Which of the crystals of four elements meets a target effective hole mass

The task is to find which of 11 crystals of four elements has an effective hole mass of 0.706 mₑ, to within 0.100 mₑ. Calculations with PBEsol in VASP 6.6.1 give the effective hole mass of one candidate at a time. The following table reports the band gap of each candidate as known from earlier calculations.

| candidate | structure | band gap (eV) |
|---|---|---|
| Cs2Pb2I3Br3 | Pmmm | 1.108 |
| CsKH2F4 | I422 | 6.489 |
| Zn5TeSe2S2 | R3m | 0.322 |
| BaMg2Hg3O6 | C2/m | 2.031 |
| AlGaCu2S4 | I-4 | 1.261 |
| HfAl2PbO6 | R32 | 2.349 |
| ScAlCu2O4 | P312 | 2.183 |
| AlInSbP | Cm | 0.460 |
| CuSbSeO | R3m | 0.311 |
| BaMo2PbO8 | I-4 | 3.121 |
| Be4CdSe3S2 | I-4m2 | 1.967 |

The search draws on a trend among crystals of four elements: in earlier results, those with a larger band gap mostly show a larger effective hole mass.

1. We begin with AlInSbP and obtain 0.181 mₑ.
2. Too low, so we pick a crystal with a larger band gap. The choice is Cs2Pb2I3Br3, at 1.108 eV, which gives 0.120 mₑ.
3. Contrary to the rule of thumb, Cs2Pb2I3Br3 takes the result further from the target. The band gap evidently does not decide everything, and we continue. Since the value is too low, the search moves to Be4CdSe3S2, whose band gap is larger at 1.967 eV. Its result is 0.711 mₑ.

This crystal fits the target of 0.706 mₑ, and the search concludes after three runs in total.